Among 11 crystals that contain aluminium, the aim was to find one whose band gap is 2.3 eV, give or take 0.1 eV. Each candidate was calculated in turn with r2SCAN, using GPAW. Bear in mind that the structures were relaxed with a different method, PBEsol, before these runs.

The mean atomic mass of every candidate is already known and is listed below.

```
candidate	structure	mean atomic mass (u)
Zn2Al5Cu3	Cm	45.63
YAlS3	R-3c	42.41
Al2GaIn3P6	P3m1	54.50
Lu2ScAlO6	P4/mmm	51.79
Ti2Al12WMo	P4/mmm	43.71
AlIn2Cu3O6	C2/m	45.27
Al2GaInS6	Pm	43.09
GaAlSb2	P3m1	85.06
ScAlCu2O4	P2/m	32.88
TaAlGa2	I-4m2	86.84
ScAlO3	I4/mcm	23.99
```

Past results for crystals that contain aluminium show the mean atomic mass and band gap moving in opposite directions for the most part, with a higher mean atomic mass generally meaning a smaller band gap. That shaped the order of the search.

For Zn2Al5Cu3, the first candidate, the band gap came out as 0.0 eV.

The value falls short, which calls for a lower mean atomic mass. ScAlO3, with 23.99 u, gave 3.2 eV.

A linear estimate from the last two points suggests a mean atomic mass of roughly 30.08 u. The closest remaining candidate is ScAlCu2O4 at 32.88 u, which gave 2.3 eV.

This crystal fits the target, so no further candidates needed checking.